One candidate at a time, r2SCAN calculations in the unnamed plane-wave code give the maximum atomic spin moment of 13 films that contain vanadium, until one reaches 0.90 μB within 0.04 μB. All structures were taken after a relaxation with PBE.

Earlier calculations give the density of states near the Fermi level of each candidate:

```
candidate	crystal structure	film	DOS within 0.2 eV of the Fermi level (states/eV per atom)
V2Ni5Mo3Si5(110)	–	10 Å, V at the surface	0.726
Sc4V3In2N9(10-10)	–	8 Å, In at the surface	0.186
TiVO4(010)	Cmmm	13.1 Å	0.292
Ta3V2N5(11-20)	–	7 Å, V at the surface	0.168
V2SO3(100)	–	9 Å, S at the surface	0.277
LiLaVO4(100)	P4/nmm	5.7 Å	0.244
Zr2VCoH6(010)	Amm2	3.6 Å	0.365
Hf3V3Se4O8(110)	–	7 Å, Se at the surface	0.340
VNi2Pd2Si2Ge(010)	–	12 Å, V at the surface	0.470
TiV3O8(001)	Immm	9.8 Å	0.334
V2SeO3(100)	–	9 Å, Se at the surface	0.303
ZrTi3VN5(110)	I4mm	4.3 Å	0.489
VO2(100)	P4_2/mnm	13.7 Å	0.364
```

Among films that contain vanadium, a higher density of states near the Fermi level has mostly gone with a larger maximum atomic spin moment in earlier results, and the search uses this.

1. The first candidate is LiLaVO4(100), with a maximum atomic spin moment of 0.77 μB.
2. Since the value falls short of the target, TiVO4(010) follows, with a higher density of states near the Fermi level of 0.292 states/eV per atom. It yields 0.91 μB.

This crystal is therefore the one sought, and the search ends after two runs.